**Isotropic strain and the shortest interatomic distance of SnO (P4/nmm)**

This search looked for the isotropic strain that brought the shortest interatomic distance of SnO (P4/nmm) to 2.221 Å, within 0.002 Å, using PBE+D3(BJ) calculations in the unnamed code. Only -3, -2.4, -1.8, -1.2, -0.6 and 0 % were available as settings for the runs.

The first run, at 0 %, gave 2.241 Å. The last value was too high. The next setting, -1.8 %, was taken from the side indicated by the fact that stretching the lattice lengthens the bonds, and the run gave 2.221 Å. That value was close enough to 2.221 Å, and the search stopped there, having taken two runs.